The question is at which biaxial strain in the (001) plane the density of SnSiO4 (P2) reaches 3.50 g/cm³, within 0.01 g/cm³. This is answered by calculations with rigid-ion Morse in LAMMPS. The available settings are limited to -1, 0, +1 and +2 %.

Starting at +1 %, the result is 3.57 g/cm³.

The value so far is too high. Since stretching a crystal usually lowers its density, the next run uses +2 %, which gives 3.50 g/cm³. That lies within the tolerance, and no further runs were needed.